Which of 11 crystals of four elements has a formation energy of −0.7689 eV/atom, within 0.0200 eV/atom? The formation energy is calculated with HSE06 in the unnamed plane-wave code, one candidate at a time.

The table gives the known mean atomic mass for every candidate.

```
candidate,structure,mean atomic mass (u)
TiNbAlC,P-3m1,45
Ga3InBBi5,R3m,138
ZrTi3Ni4Ge4,P-43m,63
Ga2Cu2TeS3,C2,61
Al2InFe3Co6,Immm,57
LiIn2AgS4,I-4,59
HfTaVC3,Imm2,74
Ta3Mo3C5N,P2,75
Sc2Al4FeGe2,I4/mmm,44
Ag2SnSeS2,Cmc2_1,80
Al5In3Sb4As4,Cm,79
```

Earlier results show a pattern for crystals of four elements. Those with a higher mean atomic mass mostly also have a higher formation energy, which guides the next pick.

1. The search starts with Al5In3Sb4As4, which gives −0.1870 eV/atom.
2. Too high, so next is TiNbAlC, with its lower mean atomic mass (45 u). It comes out at −0.7732 eV/atom.

This crystal is the one looked for, found after two runs.